Among 12 crystals of space group P312, one with an elastic constant C12 within 6 GPa of 162 GPa is sought. Calculations with PET-MAD-S 1.6 in UPET are run for one candidate at a time. Earlier calculations give the formation energy for every candidate, as listed here.

| candidate | formation energy (eV/atom) |
|---|---|
| LiMgAlF6 | -3.73 |
| NaCaLaBr6 | -2.27 |
| BaLiGaF6 | -3.46 |
| Ta6CN2 | -0.95 |
| BaNaGaF6 | -3.42 |
| Ta4CN | -0.87 |
| NaCaLaCl6 | -2.57 |
| Nb6CN2 | -0.91 |
| BaGaAgF6 | -2.97 |
| V6CN2 | -0.95 |
| BaGaCuF6 | -2.95 |
| LiZnAlF6 | -3.31 |

Guided by earlier results for crystals of space group P312, the search assumes that a higher formation energy mostly means a higher elastic constant C12.

A first calculation for BaGaCuF6 yields an elastic constant C12 of 66 GPa.

That is too low, so a crystal with a higher formation energy comes next: Ta6CN2, with -0.95 eV/atom. It gives 144 GPa.

Too low. The search turns to Ta4CN, whose formation energy of -0.87 eV/atom is higher, and finds 159 GPa.

This crystal is the one that was looked for, found after three runs.